### The density of crystals that contain sodium and a search for a set value

The task is to find which of 10 crystals that contain sodium has a density of 3.720 g/cm³, to within 0.100 g/cm³. We work through the candidates one by one. The calculations use PET-OMAD-S in UPET 0.3.1. Below is the known mean atomic mass for each candidate.

```
candidate     structure  mean atomic mass (u)
Na2HI            P4/mmm                 43.47
Na3AsSe3          P2_13                 54.40
Na2Se             Pn-3m                 41.65
NaPF6             Fm-3m                 20.99
NaInS2            I-42d                 50.48
NaZnSb           P4/nmm                 70.04
NaN3               R-3m                 16.25
RbNaCO3            P3m1                 28.08
NaAg2       cubic Laves                 79.58
NaLi2Co3O6         C2/m                 25.81
```

For crystals that contain sodium, earlier results show that the mean atomic mass and the density mostly rise together. So a higher mean atomic mass points to a higher density. I chose candidates with this in mind.

The first candidate is Na2HI. Its density comes out as 2.677 g/cm³. That value is too low. We move to a higher mean atomic mass and take Na3AsSe3, whose mean atomic mass is 54.40 u. The result is 3.679 g/cm³. This is within the tolerance. So this crystal is the one, found after two runs.